Target density of InNi2SbO6 (R3) and the corresponding biaxial strain in the (0001) plane

The task is to find the biaxial strain in the (0001) plane at which the density of InNi2SbO6 (R3) reaches 6.691 g/cm³, to within 0.010 g/cm³. Calculations with PET-OMat-S+D3(BJ) in UPET are used to answer it. Calculations can only be run at the following settings: -3, -2, -1 and 0 %.

The initial run was made at -3 % and gave 6.834 g/cm³.

Because stretching a crystal usually lowers its density, a value that is too high points towards -1 %. That setting is run next and yields 6.693 g/cm³. The value falls within tolerance, which concludes the search after two runs.